This section searches 13 crystals that contain aluminium for one with a mean nearest-neighbour distance of 2.1844 Å within 0.0300 Å. Each candidate's mean nearest-neighbour distance is calculated in turn with PET-OMAD-S, using UPET 0.3.1. The mean atomic mass is already known for every candidate and is listed below.

<table>
<tr><th>candidate</th><th>structure</th><th>mean atomic mass (u)</th></tr>
<tr><td>Al4SbAs3</td><td>Cm</td><td>56.8</td></tr>
<tr><td>YAlO3</td><td>Imma</td><td>32.8</td></tr>
<tr><td>Mg2AlGaAu4</td><td>P-6m2</td><td>116.6</td></tr>
<tr><td>Lu2ScAlO6</td><td>R-3</td><td>51.8</td></tr>
<tr><td>Y3Al2BN6</td><td>P3m1</td><td>34.6</td></tr>
<tr><td>Al2Mo</td><td>P4/mmm</td><td>50.0</td></tr>
<tr><td>AlAgSiSe4</td><td>I-4</td><td>68.4</td></tr>
<tr><td>Al2InBP4</td><td>Pmm2</td><td>37.9</td></tr>
<tr><td>AlAg</td><td>NiAs type</td><td>67.4</td></tr>
<tr><td>Al7Sb3As4</td><td>R3m</td><td>61.0</td></tr>
<tr><td>YAlGaN3</td><td>P1</td><td>37.9</td></tr>
<tr><td>SrMg2AlIn</td><td>I4mm</td><td>55.6</td></tr>
<tr><td>Al2HgTe4</td><td>I-4</td><td>109.3</td></tr>
</table>

In earlier work on crystals that contain aluminium, those with a higher mean atomic mass were mostly found to have a larger mean nearest-neighbour distance. Candidates are picked with this in mind.

1. A first calculation, for AlAg, returns 2.7711 Å.
2. Since the result is above the target, YAlO3 is chosen next for its lower mean atomic mass of 32.8 u. Its result is 1.9560 Å.
3. With the value below the target, a candidate with a higher mean atomic mass is needed, and Al2Mo (50.0 u) gives 2.6430 Å.
4. With the value above the target, a candidate with a lower mean atomic mass is needed, and Y3Al2BN6 (34.6 u) gives 1.9158 Å.
5. This is too low, so a crystal with a higher mean atomic mass comes next: Al2InBP4, whose mean atomic mass is 37.9 u. It gives 2.1972 Å.

With this the search is complete after five runs: this is the crystal required.